Search among crystals that contain tin for a crystal with a prescribed Debye temperature

The aim was to identify, among 14 crystals that contain tin, a crystal whose Debye temperature equals 477.59 K to within 20.00 K. Calculations at the MACE-MPA-0 level were run with MACE 0.3.16 for one candidate at a time.

The candidates are listed below together with their volume per atom, taken from earlier calculations.

```json
[
  {"candidate": "MgSn2PbO6", "structure": "R3", "volume per atom (Å³)": 13.4},
  {"candidate": "Co2Cu3AgSn2", "structure": "Amm2", "volume per atom (Å³)": 14.6},
  {"candidate": "CuAg2Sn", "structure": "Pmn2_1", "volume per atom (Å³)": 17.8},
  {"candidate": "BaSr2Ti2SnO9", "structure": "P3m1", "volume per atom (Å³)": 13.0},
  {"candidate": "HfSi2Ge2Sn3O16", "structure": "Pmm2", "volume per atom (Å³)": 10.7},
  {"candidate": "Zr3Sn3N8", "structure": "R3", "volume per atom (Å³)": 16.0},
  {"candidate": "Ni6Cu2AuSn3", "structure": "P-3m1", "volume per atom (Å³)": 13.9},
  {"candidate": "InAgSn2", "structure": "P-6m2", "volume per atom (Å³)": 27.1},
  {"candidate": "Si4Ge3Sn3", "structure": "Imm2", "volume per atom (Å³)": 25.2},
  {"candidate": "La4Sn3", "structure": "I-43d", "volume per atom (Å³)": 33.5},
  {"candidate": "CaCu2SnSe4", "structure": "I-42m", "volume per atom (Å³)": 26.4},
  {"candidate": "Sr2RuSnO6", "structure": "Fm-3m", "volume per atom (Å³)": 13.3},
  {"candidate": "Hf2Sn2SeS7", "structure": "P1", "volume per atom (Å³)": 21.1},
  {"candidate": "SrHf2SnO6", "structure": "P4/mmm", "volume per atom (Å³)": 14.2}
]
```

In earlier results for crystals that contain tin, candidates with a larger volume per atom mostly showed a lower Debye temperature. The search is directed accordingly.

Ni6Cu2AuSn3 was calculated first, yielding a Debye temperature of 228.13 K.

The value falls short of the target. Accordingly, BaSr2Ti2SnO9, whose volume per atom is smaller at 13.0 Å³, was calculated next and yielded 574.11 K.

Since the last result was too high, a candidate with a larger volume per atom was taken. For MgSn2PbO6 (13.4 Å³), 361.33 K was obtained.

A result below the target was obtained, so Sr2RuSnO6 was selected, having a smaller volume per atom of 13.3 Å³. The calculation gave 473.74 K.

This crystal meets the tolerance and is recorded as the result of the search, which required four runs.